### Finding the pressure that gives Sb4P3I3 (Pm) a wanted mean nearest-neighbour distance

For Sb4P3I3 (Pm), we look for the pressure that brings the mean nearest-neighbour distance to 2.7495 Å, within 0.0010 Å. Each setting is calculated with PBEsol, using VASP. The calculations are limited to 0, 1, 2, 3 and 4 GPa, and no other settings are possible.

The first run, at 0 GPa, gives 2.7565 Å. The value so far is too high. Since pressure usually brings the atoms closer together, the next setting should lie on the side that corrects this, so the next run uses 1 GPa. It gives 2.7552 Å. That moved toward the target without reaching it. Going further, to 2 GPa, gives 2.7537 Å. The linear estimate from the last two runs is about 4.8 GPa. The nearest setting that can be used is 4 GPa. It gives 2.7402 Å. From the last two results, a straight line meets the target at roughly 2.6 GPa. The run at 3 GPa, the closest available, gives 2.7471 Å. Since 2 GPa and 3 GPa are adjacent settings and the target 2.7495 Å lies between their results, the search cannot go further. Neither result is within the tolerance. The closer is 3 GPa, giving 2.7471 Å. A linear estimate between the two places the target at roughly 2.6 GPa.